Here the thickness of a film with (11-20) faces is varied until the ionisation energy of Be2Cd2TeS3 (P3m1) comes to 5.381 eV, allowing 0.050 eV either way. Each run is a PBE calculation in VASP. Only the following settings can be run: 3.9, 5.9, 7.8 and 9.8 Å.

I started at 9.8 Å, which gives 5.115 eV. At an end of the range, the first value was too low. There is nothing further out to try, so the search steps inward to 5.9 Å, where the value is 5.612 eV.

With the target between the values at 5.9 Å and 9.8 Å, the next setting is 7.8 Å. The result is 5.393 eV. This result is close enough to 5.381 eV, and the search ends after three runs.